Finding among crystals of space group P6_3/mmc a crystal with a target mean nearest-neighbour distance

Out of 10 crystals of space group P6_3/mmc, the aim was to find one with a mean nearest-neighbour distance of 2.105 Å, allowing 0.040 Å. Candidates were calculated one after another with PET-OMAD-S in UPET.

For every candidate, the mean atomic mass had been known beforehand. The table below gave it.

| candidate | mean atomic mass (u) |
|---|---|
| GaInTe3 | 113.5 |
| CuSe | 71.3 |
| Hf3Sb | 164.3 |
| MgAlAu2 | 111.3 |
| Ti2GaC | 44.4 |
| TiSb | 84.8 |
| MgMoN2 | 37.1 |
| BaTaTe3 | 140.2 |
| MgWN2 | 59.0 |
| K3Sb | 59.8 |

For crystals of space group P6_3/mmc, earlier results indicated that a higher mean atomic mass mostly went with a larger mean nearest-neighbour distance. We used this to choose among the candidates.

For the first candidate, CuSe, the calculation gave 2.343 Å. Being too high, the result led to the choice of Ti2GaC, a crystal with a lower mean atomic mass of 44.4 u, which yielded 2.271 Å. Since the last result was too high, a candidate with a lower mean atomic mass was taken. For MgMoN2 (37.1 u), 2.118 Å was obtained. The value was close enough to 2.105 Å, and the search stopped with this crystal.